### A screen of crystals of four elements by effective electron mass

The aim is to find, among 12 crystals of four elements, a crystal whose effective electron mass is 0.23 mₑ to within 0.02 mₑ. Candidates were calculated one after another using LDA in Quantum ESPRESSO 7.5. All calculations start from structures relaxed with r2SCAN. The following table lists the band gap of each candidate, taken from earlier calculations.

| candidate | band gap (eV) |
|---|---|
| ZnAlSbTe (R3m) | 1.0 |
| Ca2H3NO6 (P-62m) | 2.8 |
| K4CdAsP (R3m) | 0.6 |
| CuSeCN (P6_3mc) | 1.7 |
| Si2Sn2SO7 (Cm) | 0.9 |
| SiGeSn2O8 (Pmmm) | 1.1 |
| LiPbBO4 (I-4) | 1.4 |
| CsPbI2Br (P4/mmm) | 1.3 |
| Mg3Cd3Te5Se (P3m1) | 0.5 |
| ZnH2SO5 (P-1) | 4.4 |
| ScAl2B5P8 (Cm) | 0.3 |
| Ba2TiPbO6 (P4/mmm) | 0.7 |

Within crystals of four elements, the band gap and the effective electron mass have mostly risen together in earlier results, those with a larger band gap having a larger effective electron mass. The next candidate is chosen accordingly. For Mg3Cd3Te5Se, the first candidate, the calculated effective electron mass is 0.10 mₑ. To raise the result, a candidate with a larger band gap is needed. Si2Sn2SO7, at 0.9 eV, gives 0.31 mₑ. Linear estimate from the last two points: target at a band gap of about 0.7 eV. Closest remaining candidate: Ba2TiPbO6, at 0.7 eV. Result: 0.29 mₑ. The next candidate is K4CdAsP, selected for its smaller band gap of 0.6 eV, since the previous value was too high. Its result is 0.23 mₑ. This is the crystal that was looked for, and the search concludes after four runs.